## KYS2 (R-3m): setting the static permittivity by varying the biaxial strain in the (0001) plane

A static permittivity of 11.7, within 0.1, is targeted for KYS2 (R-3m) by varying the biaxial strain in the (0001) plane. All runs were made in the unnamed plane-wave code with PBE. Only a fixed set of settings can be used for the runs, namely -3, -1.5, 0, +1.5 and +3 %.

The first run, at 0 %, gives 12.4.
Too high a value is obtained. To find the direction, a further run was made at -1.5 %, with a result of 12.0.
A straight line through the last two runs reaches the target at about -2.6 %. The nearest available setting is -3 %, which gives 11.7.
This falls within the tolerance, so the search is complete after three runs.